# Target Fermi velocity for Si2GeC (P-4m2): a scan over biaxial strain in the (001) plane

This search looks for the biaxial strain in the (001) plane that brings the Fermi velocity of Si2GeC (P-4m2) to 6.28 ×10⁵ m/s. A deviation of up to 0.08 ×10⁵ m/s is accepted. All runs use PBE+D3(BJ) in CP2K. Runs were possible only at the settings -2, -1, 0 and +1 %.

A first calculation at 0 % returns 5.00 ×10⁵ m/s. The value is too low. A single run cannot show the trend, so we also run at -1 %. That gives 5.50 ×10⁵ m/s. A straight line through the last two runs reaches the target at about -2.6 %. The nearest available setting is -2 %. It gives 6.25 ×10⁵ m/s. This is close enough to the target value of 6.28 ×10⁵ m/s. The search therefore ends.